### Dependence of the volume per atom of ZrHfS4 (P2/m) on biaxial strain in the (100) plane, with a search for a set value

The aim is to find the biaxial strain in the (100) plane that brings the volume per atom of ZrHfS4 (P2/m) to 21.212 Å³ within 0.050 Å³, using SevenNet-0+D3(BJ) calculations performed in SevenNet. The available runs are restricted to the settings -2, -1, 0, +1 and +2 %.

The initial run is made at 0 % and gives 21.602 Å³. As the current value is too high and stretching a crystal usually gives it more volume, the search moves to -2 %. The result there is 21.093 Å³. Since the results at -2 % and 0 % bracket the target, -1 %, which lies between them, is chosen next. It yields 21.346 Å³. No available setting reproduces the target of 21.212 Å³ within the tolerance. It lies between the results for the neighbouring settings -2 % and -1 %, of which -2 % is closer, with 21.093 Å³. Linear interpolation between the two gives about -1.5 %.